Tuning the volume per atom of ZrHf4C5 (R-3m) by biaxial strain in the (0001) plane

At which biaxial strain in the (0001) plane does the volume per atom of ZrHf4C5 (R-3m) come to 12.150 Å³, within 0.020 Å³? Calculations with PET-OMAD-S, run in UPET 0.3.1, are used to settle this. Runs are possible only at the following settings: -2.25, -1.5, -0.75 and 0 %.

The initial run is made at 0 % and returns 12.342 Å³.

It is known that stretching a crystal usually gives it more volume. With the value so far too high, the workflow continues on the side this indicates and calculates −1.5 %, which yields 12.098 Å³.

Since the results at −1.5 % and 0 % bracket the target, the workflow continues at −0.75 %, which lies between them, and obtains 12.222 Å³.

The settings −1.5 % and −0.75 % are neighbours among those available, and the target of 12.150 Å³ lies between their results, yet neither result falls within the tolerance. The closest is −1.5 %, with 12.098 Å³. A straight line between the two results reaches the target at about −1.19 %.

The following table gathers the runs from the preceding steps, kept in the order in which they were made.

```
strain (%),volume per atom (Å³)
0,12.342
-1.5,12.098
-0.75,12.222
```